Finding the share of Zn replaced by Cd that gives Zn2SeS (Pmn2_1) a desired volume per atom

At which share of Zn replaced by Cd does the volume per atom of Zn2SeS (Pmn2_1) come to 24.9 Å³, within a tolerance of 0.2 Å³? To answer this, a series of Stillinger-Weber calculations was run in LAMMPS 22 Jul 2025. Calculations are available only at 0, 25, 50, 75 and 100 %, so the answer can be given only in terms of these settings.

The first setting tried is 100 %, which gives 26.2 Å³. With the first run at one end of the range producing a value that was too high, only settings lying on one side were left to examine. Of these, 50 % came next, and the result was 23.7 Å³. A linear estimate from the two latest runs gives about 74 % for the target, and the nearest available setting, 75 %, produces 24.9 Å³. The result is thus within the tolerance, which concludes the search after three runs.

The complete sequence of runs set out above is given in the table below, from the first calculation to the last.

```
share replaced (%)  volume per atom (Å³)
100                                 26.2
50                                  23.7
75                                  24.9
```